Using PET-OMAD-S in UPET 0.3.1, I calculate the shear modulus of one candidate at a time until one of 15 crystals that contain aluminium reaches 46 GPa, within 4 GPa.

From earlier calculations I already know the formation energy of each candidate:

\begin{tabular}{lrr}
\hline
candidate & structure & formation energy (eV/atom) \\
\hline
TaAl7Rh3W & P312 & -0.38 \\
SrAl2P2 & P6\_3/mmc & -0.73 \\
Al2GaIn2Sb4As & C2 & -0.12 \\
ZnAl4Ag2Pd & Amm2 & -0.22 \\
TiNbAl2W2C2 & P3m1 & -0.42 \\
YAlGaN3 & C2/m & -1.00 \\
Al4AsPN2 & P-42m & -0.68 \\
AlIn2BAs4 & Cm & -0.02 \\
Al2InAuP4 & Pmm2 & -0.21 \\
La4AlAgSn2 & C2/m & -0.62 \\
YSc4AlN6 & C2 & -1.83 \\
Sc3Ta3AlGaN2 & Amm2 & -0.91 \\
Al4SbAs2P & I-42m & -0.37 \\
Ti2NbAl5 & Pmm2 & -0.39 \\
Al2BAsP2 & Imm2 & -0.33 \\
\hline
\end{tabular}

Among crystals that contain aluminium, a higher formation energy mostly goes with a lower shear modulus, as earlier results show. This tells me which candidate to try.

First I calculate Sc3Ta3AlGaN2, which gives 72 GPa.

Too high, so the next candidate should have a higher formation energy. I pick La4AlAgSn2, with -0.62 eV/atom, which gives 22 GPa.

A linear estimate based on the last two results points to a formation energy of about -0.76 eV/atom. With -0.73 eV/atom, SrAl2P2 is the closest candidate left. It gives 45 GPa.

So this is the crystal the search was after, and I stop here.